This section describes a search among 11 point defects in crystals that contain silicon for a maximum gap near the Fermi level of 1.9 eV, within a tolerance of 0.1 eV. Each candidate was calculated in turn with PBEsol as implemented in VASP 6.6.1.

Below, the candidates are listed together with their distance to the site's neighbours from earlier calculations.

\begin{tabular}{lrrr}
\hline
candidate & crystal structure & defect & mean distance to neighbours (Å) \\
\hline
Si3Ge2 & R-3m & P-doped, cell of 30 atoms & 2.397 \\
ScTaSi2O8 & I-4m2 & Ge-doped, cell of 36 atoms & 1.728 \\
Si5Sn & I-4m2 & Sb-doped, cell of 30 atoms & 2.580 \\
Si7Ge5N16 & P1 & Sb-doped, cell of 28 atoms & 2.064 \\
Si2SnN4 & Pm & Sb-doped, cell of 28 atoms & 2.038 \\
SiGeN2O & P2\_1 & 16.7\% F & 2.042 \\
ZnCdSiGeO6 & R3 & Cu-doped, cell of 40 atoms & 2.208 \\
Si3SnC4 & R3m & P-doped, −0.5\% biaxial strain in the (111) plane, cell of 32 atoms & 2.226 \\
Li2Si2O5 & Ccc2 & 25\% Cd & 2.433 \\
Zr2HfSiO8 & I-4 & Ga-doped, cell of 48 atoms & 1.853 \\
Hf2SiSnO8 & I-4m2 & In-doped, cell of 48 atoms & 2.000 \\
\hline
\end{tabular}

In earlier results for point defects in crystals that contain silicon, the distance to the site's neighbours and the maximum gap near the Fermi level mostly move in opposite directions, so that a larger distance to the site's neighbours goes with a smaller maximum gap near the Fermi level. We use this to pick candidates.

The search begins with Ge-doped ScTaSi2O8. Its maximum gap near the Fermi level is 3.6 eV. This is above the target, so we turned to Sb-doped Si7Ge5N16, whose distance to the site's neighbours of 2.064 Å is larger. Its result is 1.9 eV. This crystal satisfies the target of 1.9 eV, which ends the search.